### Screening crystals that contain tungsten by their formation energy

Here is our question. Which of 13 crystals that contain tungsten has a formation energy of -0.583 eV/atom, within 0.090 eV/atom? We calculate the formation energy for one candidate at a time, using PBEsol in VASP.

Here is a table of the mean nearest-neighbour distance for all candidates. The values come from earlier calculations.

```
candidate          mean nearest-neighbour distance (Å)
MnCo2WP2 (Pmn2_1)                                 2.26
Hf2WC3 (I4/mmm)                                   2.21
WMo3 (P2_1/m)                                     2.62
W2MoS8O (Cmmm)                                    2.27
LiW2O6 (Fm-3m)                                    2.00
TaWSi2Ge2 (Cm)                                    2.65
WMoSi3Ge (P4mm)                                   2.59
CoNi2W (F-43m)                                    2.47
Ni4WMo3Se16 (C2)                                  2.39
Hf2WSiO8 (Pm)                                     1.92
W3P2N (R32)                                       2.33
TaW2Si6 (C2/m)                                    2.62
NbW7 (P2/m)                                       2.73
```

The mean nearest-neighbour distance is a good guide here. For crystals that contain tungsten, earlier results show that a larger mean nearest-neighbour distance mostly means a higher formation energy. We choose candidates with this in mind.

Our first choice is TaW2Si6. For it we obtain -0.470 eV/atom.

This result is too high. So we pick a crystal with a smaller mean nearest-neighbour distance. We choose WMoSi3Ge, whose mean nearest-neighbour distance is 2.59 Å. It gives -0.410 eV/atom.

The result for WMoSi3Ge moved away from the target. This goes against the rule of thumb. So the mean nearest-neighbour distance is not all that counts. We continue the search. To bring the value down, a smaller mean nearest-neighbour distance was needed. CoNi2W, at 2.47 Å, was calculated and returned 0.055 eV/atom.

This step did not help. The result for CoNi2W went the wrong way. The mean nearest-neighbour distance is only a rough guide. So we keep searching. As the result lay above the target, MnCo2WP2 was taken next for its smaller mean nearest-neighbour distance of 2.26 Å, and it gave -0.612 eV/atom.

This is the crystal we were looking for. The search stops here.